Of 12 crystals of space group R-3m, the one whose volume per atom equals 15.938 Å³ to within 0.600 Å³ is to be identified. Calculations are done singly, with PET-OMAD-S using UPET. The mean atomic mass is already known for every candidate and is listed below.

| candidate | mean atomic mass (u) |
|---|---|
| TiAl4 | 31.2 |
| V2MoB6 | 29.2 |
| AlPb | 117.1 |
| ZrNbN2 | 53.0 |
| ZnAl | 46.2 |
| LuY2B6 | 46.4 |
| LaAlH6 | 21.5 |
| Ga2PN | 46.1 |
| NaPt4Sb2 | 149.5 |
| GaInSb2 | 107.0 |
| MgHgO2 | 64.2 |
| In2PN | 68.7 |

Among crystals of space group R-3m, a higher mean atomic mass has in earlier results mostly gone with a larger volume per atom, and the selection is made accordingly.

Starting with ZnAl, the result was 15.311 Å³. The result falls short of the target. The next candidate is therefore ZrNbN2, whose mean atomic mass is higher at 53.0 u. Its result was 11.107 Å³. For ZrNbN2, the result moved in the wrong direction. This shows that the mean atomic mass is not all that matters. The search continues with the remaining candidates. As the value is too low, the search moved to a higher mean atomic mass, choosing In2PN (68.7 u). The calculation gave 16.318 Å³. This identifies the crystal in question, and no further candidates were examined.